Finding the share of Ge replaced by As that gives Si3Ge2C (Cm) a chosen lattice parameter c

The task is to find the share of Ge replaced by As at which Si3Ge2C (Cm) has a lattice parameter c of 8.663 Å, within 0.003 Å, using PET-OMat-S in UPET. Calculations are available only at 0, 8.33, 12.5 and 25 %.

The first result, at 12.5 %, is 8.648 Å. Too low, but a single run gives no direction. A second run at 0 % gives 8.669 Å. Since the results at 0 % and 12.5 % bracket the target, 8.33 % is tried next and gives 8.653 Å. The target of 8.663 Å falls between the results for the adjacent settings 0 % and 8.33 %, and neither is within the tolerance. Interpolation gives about 3.1 %. Of the settings available, 0 % is closest, with 8.669 Å.

The table below lists all runs in the order in which they were made.

<table>
<tr><th>share replaced (%)</th><th>c (Å)</th></tr>
<tr><td>12.5</td><td>8.648</td></tr>
<tr><td>0</td><td>8.669</td></tr>
<tr><td>8.33</td><td>8.653</td></tr>
</table>